The question is which strain along [0001] under uniaxial stress brings the maximum zone-centre phonon frequency without LO shift of HfB2 (P6/mmm) to 762 cm⁻¹, within 2 cm⁻¹. Each run uses PET-OMat-S in UPET. Only the settings -3, -1.5, 0, +1.5 and +3 % are available for runs.

The search starts at 0 % and gets 790 cm⁻¹. The value exceeds the target, and the right direction is not yet clear. At +1.5 %, the result is 801 cm⁻¹.

A straight line through the last two runs reaches the target at about -3.8 %. The nearest available setting, -3 %, gives 762 cm⁻¹. This is within tolerance of the target, 762 cm⁻¹, and the search ends after three runs.